A maximum zone-centre phonon frequency without LO shift of 266.49 cm⁻¹ is wanted, within 20.00 cm⁻¹. The candidates are 12 elemental crystals. Each is calculated in turn, with optB86b-vdW in VASP 6.6.1.

Values of volume per atom from earlier calculations are available for all candidates. They are shown here.

```
candidate      volume per atom (Å³)
Pt (hcp)                     15.494
Be (hcp)                      8.000
Te (P3_221)                  33.346
C (diamond)                   5.694
Pd (hcp)                     14.953
Ru (hcp)                     13.483
Ge (diamond)                 23.936
Zr (hcp)                     22.842
Sn (I4_1/amd)                27.711
Se (P3_221)                  25.208
Sn (diamond)                 35.862
Si (P6_3/mmc)                20.282
```

For elemental crystals, earlier results indicate that a larger volume per atom mostly goes with a lower maximum zone-centre phonon frequency without LO shift. The candidates are chosen with this in mind.

1. First, C is calculated. The result is 1291.68 cm⁻¹.
2. This is too high. So a crystal with a larger volume per atom is taken next: Te, with 33.346 Å³. It gives 125.39 cm⁻¹.
3. By a linear estimate, a volume per atom of about 30.001 Å³ is needed. The closest remaining candidate is Sn (I4_1/amd) (27.711 Å³). The result is 128.67 cm⁻¹.
4. This is too low. So a crystal with a smaller volume per atom is taken next: Ge, with 23.936 Å³. It gives 274.96 cm⁻¹.

With this crystal, the search is complete after four runs.